This part of the data set asks at which pressure the change in volume per atom of ZnTe (zinc blende) reaches -1.8 %, within 0.2 %. The answer comes from calculations with PBEsol in Quantum ESPRESSO. Calculations exist at 1, 2, 3 and 4 GPa. Settings in between were not run.

At 3 GPa, the first calculation gives -4.8 %. This is too low. With one run it is not yet clear which way to go, so a second run is made at 4 GPa. It gives -6.2 %.

A straight line through the last two runs reaches the target at about 0.9 GPa. The nearest available setting is 1 GPa, which gives -1.7 %. That lies close enough to the target of -1.8 %, so no further runs are needed.

Below, the runs described in this section are gathered in one table, kept in the order in which they were made.

```
pressure (GPa)  change in volume (%)
3                               -4.8
4                               -6.2
1                               -1.7
```